### Searching among crystals of space group Pm for a target effective hole mass

To find a crystal with an effective hole mass of 0.29 mₑ, within 0.03 mₑ, among 16 crystals of space group Pm, the candidates are calculated successively with LDA in CP2K. The candidates, together with their minimum direct gaps from earlier calculations, are listed below.

```
candidate   minimum direct gap (eV)
Al4TeSeS2                     1.633
Mo4Te7S                       0.723
Al2GaInN4                     1.793
Zr3TiSe2O6                    0.959
AlGa2InSb4                    0.296
Al2Ga2SbP3                    0.560
Sb4Se3S3                      0.920
YAlGa2P4                      1.134
GaIn2BN4                      0.810
Al2GaBN4                      3.981
Zn4Te3Se                      0.814
AlGa5As6                      0.630
AlGa4In3N8                    0.855
Ga8Se7S                       0.798
GeSnS2                        0.626
MgScGaSnN4                    1.440
```

For crystals of space group Pm, earlier results suggest that a larger minimum direct gap usually accompanies a larger effective hole mass, and the candidates are chosen with this in mind.

AlGa4In3N8 is calculated first and gives 0.36 mₑ. Since the value exceeds the target, the next candidate should have a smaller minimum direct gap. The choice falls on Mo4Te7S (0.723 eV), which gives 2.05 mₑ. Contrary to the rule of thumb, the calculation for Mo4Te7S moves the result away from the target, so factors other than the minimum direct gap must play a part. The search continues. To lower the result, the search moves to a smaller minimum direct gap, selecting AlGa2InSb4 (0.296 eV). The value obtained is 0.05 mₑ. A linear estimate from the last two results suggests a minimum direct gap of roughly 0.347 eV. Among the candidates left, Al2Ga2SbP3 (0.560 eV) is nearest, and its calculation yields 0.30 mₑ. This crystal thus satisfies the criterion, and the search ends here.